We want the strain along [100] under uniaxial stress at which the band gap of HgO (Pnma) comes to 1.320 eV, give or take 0.007 eV, and we are finding it with r2SCAN+D3(BJ) in VASP 6.6.1. Runs are only possible at -1.5, -0.75, 0, +0.75 and +1.5 %.

First up is the run at 0 %, which gives 1.371 eV.

Too high so far. To see which way the value moves, we ran a second point at +0.75 % and got 1.336 eV.

That step went the right way but not far enough, so we moved on to +1.5 %. It gives 1.300 eV.

The search ends without a match. The target of 1.320 eV falls between the results for +0.75 % and +1.5 %, two neighbouring settings, yet both miss the tolerance. +0.75 % comes closest at 1.336 eV, and interpolating linearly puts the target at roughly +1.08 %.